Calculations with PBEsol in GPAW are made for one candidate at a time, to find which of 10 crystals that contain molybdenum has a minimum direct gap of 1.154 eV within 0.020 eV. Structures relaxed previously with PBE+D3(BJ) were used for these calculations. Values of the mean atomic mass are known for all candidates and are summarised below.

\begin{tabular}{lrr}
\hline
candidate & structure & mean atomic mass (u) \\
\hline
W3MoTe4Se4 & Pmm2 & 123 \\
Mo4Se3S5 & Pm & 65 \\
W3MoSe8 & Pmm2 & 107 \\
Mo2SeS3 & P3m1 & 61 \\
MoTeSe & R3m & 101 \\
WMo2Se3S3 & Cm & 79 \\
W2MoSe3S3 & Cm & 89 \\
Mo2TeSe3 & Pmn2\_1 & 93 \\
WMoTe4 & Cm & 132 \\
WMoTe2Se2 & P-6m2 & 115 \\
\hline
\end{tabular}

Earlier results for crystals that contain molybdenum show that a higher mean atomic mass mostly goes with a smaller minimum direct gap. This is used to guide the choice. The first candidate is WMoTe2Se2, for which a minimum direct gap of 0.559 eV is obtained. The result falls short of the target, and a candidate with a lower mean atomic mass is therefore chosen, namely Mo4Se3S5 (65 u). It yields 1.163 eV. The target value of 1.154 eV is reached with this crystal, after two runs in total.